The question for Li2Te (antifluorite) is at which thickness of a film with (111) faces its band gap reaches 3.157 eV, within 0.030 eV. I am answering it with PBEsol calculations in VASP. I can only run calculations at the following settings: 3.7, 7.4, 11.2 and 14.9 Å.

At 14.9 Å I get 2.598 eV. First run: extreme setting, value too low. Remaining settings lie on one side. Run at 11.2 Å gives 2.719 eV. The result is still short of the target, so I went further, to 7.4 Å. The result there is 2.957 eV. I kept going in the same direction, to 3.7 Å, since the last step was not large enough. This gave 3.145 eV. This is within the tolerance, so I stopped the search after four runs.